We sought the biaxial strain in the (0001) plane at which the strain normal to the plane of IrSn (NiAs type) reaches −0.7 %, within 0.1 %. The strain normal to the plane was calculated with PBEsol in VASP 6.6.1. Only -1.6, -0.8, +0.8 and +1.6 % are available as settings for the runs.

We started at −1.6 %. This gives 1.4 %. The current result is too high. Because a crystal that is stretched in a plane usually gets thinner across it, the search moved to −0.8 %, which gave 0.7 %. A straight line through the last two runs reaches the target at about +0.80 %. The nearest available setting is +0.8 %, which gives −0.7 %. With −0.7 % at +0.8 %, the target is met after three runs.